Ta3Nb5N8 (Pm): steering its lattice parameter b with the pressure

The task is to find the pressure at which Ta3Nb5N8 (Pm) has a lattice parameter b of 5.4387 Å, within 0.0050 Å. Calculations with PET-OMAD-S, run in UPET 0.3.1, provide the answer. The available runs cover 0, 4, 8 and 16 GPa and nothing in between.

The search opens at 0 GPa, where the result is 5.5308 Å.
So far the result is too high, and pressure usually shortens the lattice parameters. That points the search toward 8 GPa, where the value becomes 5.4819 Å.
Drawing a straight line through the last two points puts the target near 15.1 GPa. The closest setting we can use is 16 GPa, and it yields 5.4374 Å.
This result falls inside the tolerance, and the search stops here.